Cu2ZnSnS4 (I-42m): setting the volume per atom through the choice of strain along [001] under uniaxial stress

Which strain along [001] under uniaxial stress brings the volume per atom of Cu2ZnSnS4 (I-42m) to 19.89 Å³, within 0.01 Å³? Calculations with r2SCAN in GPAW 26.7.0 can answer this. It should be said that the calculations are restricted to -1.6, -0.8, 0, +0.8 and +1.6 %.

At -0.8 %, the calculation gives 19.81 Å³. At this point the result is too low. It is known that stretching a crystal usually gives it more volume, so the search moves to 0 %. This gives 19.85 Å³. Linearly, the target would be reached at about +0.80 %. The nearest setting available is +0.8 %, and it yields 19.89 Å³. That is close enough to the target of 19.89 Å³, and the search concludes after three runs.